Calculations with r2SCAN (unnamed code) were used to establish which biaxial strain in the (10-10) plane brings the maximum zone-centre phonon frequency without LO shift of GaN (wurtzite) to 665.97 cm⁻¹, with a tolerance of 2.00 cm⁻¹. At 0, +1, +2 and +3 %, and at no other setting, runs could be performed.

Starting at 0 %, the calculation yields 696.73 cm⁻¹. The first run was made at one end of the available range, and its result was too high. Only settings on one side of it therefore remain, and the next run uses +2 %, which gives 665.50 cm⁻¹. This lies within the tolerance, so the search ends here.